Tuning the volume per atom of CaMgTa2N4 (I-4m2) by biaxial strain in the (001) plane

The question was at which biaxial strain in the (001) plane the volume per atom of CaMgTa2N4 (I-4m2) reached 11.049 Å³, within 0.020 Å³. I answered it with calculations using PBE in Quantum ESPRESSO. Runs were possible at -2.25, -1.5, -0.75 and 0 % and at no other settings.

The first run, at 0 %, gave 11.189 Å³. With the result too high, I used the fact that stretching a crystal usually gives it more volume to pick the side of the next step. -1.5 % gave 10.927 Å³. A straight line through the last two runs reached the target at about -0.80 %. The nearest available setting was -0.75 %, which gave 11.058 Å³. That matched the target of 11.049 Å³ within the tolerance, so I stopped.

Below is the full list of runs, in the same order as they were made.

```
strain (%)  volume per atom (Å³)
0                         11.189
-1.5                      10.927
-0.75                     11.058
```